Screening of crystals of space group P6_3/mmc for a target maximum zone-centre phonon frequency without LO shift

The question addressed was which of 12 crystals of space group P6_3/mmc attains a maximum zone-centre phonon frequency without LO shift of 906 cm⁻¹, within 30 cm⁻¹. The maximum zone-centre phonon frequency without LO shift was calculated successively for single candidates, using PBEsol with VASP.

From earlier calculations, the following values of bulk modulus are available for the candidates.

```json
[
  {"candidate": "AlInS3", "bulk modulus (GPa)": 85},
  {"candidate": "Mg2Sn", "bulk modulus (GPa)": 47},
  {"candidate": "TaB2", "bulk modulus (GPa)": 298},
  {"candidate": "YCuO2", "bulk modulus (GPa)": 127},
  {"candidate": "Nb2SN", "bulk modulus (GPa)": 170},
  {"candidate": "Hf2GaC", "bulk modulus (GPa)": 152},
  {"candidate": "KZnSb", "bulk modulus (GPa)": 28},
  {"candidate": "LaZnPd2", "bulk modulus (GPa)": 96},
  {"candidate": "BaAuSb", "bulk modulus (GPa)": 52},
  {"candidate": "KMgBO3", "bulk modulus (GPa)": 108},
  {"candidate": "Zn4Ga2O7", "bulk modulus (GPa)": 165},
  {"candidate": "InAgO2", "bulk modulus (GPa)": 124}
]
```

Earlier results for crystals of space group P6_3/mmc show that those with a higher bulk modulus mostly have a higher maximum zone-centre phonon frequency without LO shift. This is used to guide the choice of candidates.

1. The search was started with Mg2Sn. Its maximum zone-centre phonon frequency without LO shift was found to be 245 cm⁻¹.
2. The value falls short of the target. Accordingly, Nb2SN, whose bulk modulus is higher at 170 GPa, was calculated next and yielded 541 cm⁻¹.
3. A result below the target was obtained, so TaB2 was selected, having a higher bulk modulus of 298 GPa. The calculation gave 897 cm⁻¹.

The target of 906 cm⁻¹ is thus met within the tolerance, and the search is concluded after three runs.